At which biaxial strain in the (100) plane does the in-plane stress of IrRu3 (Imm2) hit 3.3 GPa, within 0.5 GPa? We find out by running CHGNet 0.3.0 calculations in the chgnet package. For this study, runs are limited to -1.6, -0.8, +0.8 and +1.6 %, with nothing in between.

The first run, at +0.8 %, gives 2.4 GPa.

So far the result is too low. We know that more stretching needs more tensile stress, so that points to +1.6 % as the next setting. It gives 4.7 GPa.

No setting hits the target. The target of 3.3 GPa falls between the results for +0.8 % and +1.6 %, but neither lands within the tolerance. The closest is +0.8 %, at 2.4 GPa. A straight line between the two puts the target at roughly +1.11 %.